**Crystals that contain platinum: search for a crystal with the required maximum atomic spin moment**

This record covers a search among 11 crystals that contain platinum for a maximum atomic spin moment of 2.9 μB within 0.1 μB. The maximum atomic spin moment of each candidate was calculated individually, using r2SCAN in the unnamed plane-wave code. Structural relaxation had been done separately, with PBEsol. From earlier calculations, the density of states near the Fermi level was available for every candidate:

```
candidate,DOS within 0.2 eV of the Fermi level (states/eV per atom)
Mn3PtRu2Sb3 (P3m1),0.61
NiCu2Pt (Cm),0.75
Mn3Au2PtSb3 (P3m1),0.15
Fe6AuPt (P4/mmm),0.95
CoNiPtRu (P4mm),0.94
CoNi6Pt (R-3m),1.00
FeNi3Pd3Pt (P-4m2),0.78
FeNi2Pt (Cmmm),0.72
Mn3Cu2PtSb3 (P3m1),0.27
FeCo2Pt (Pmmm),0.81
CoPt (CsCl type),0.79
```

Earlier results for crystals that contain platinum showed that those with a higher density of states near the Fermi level mostly had a smaller maximum atomic spin moment. This trend was used to choose the next candidate. A first calculation for CoNi6Pt returned 2.1 μB. Since the value fell short of the target, FeCo2Pt was chosen for its lower density of states near the Fermi level of 0.81 states/eV per atom. The result was 2.9 μB. The result met the target of 2.9 μB within the tolerance, so this was the crystal being sought.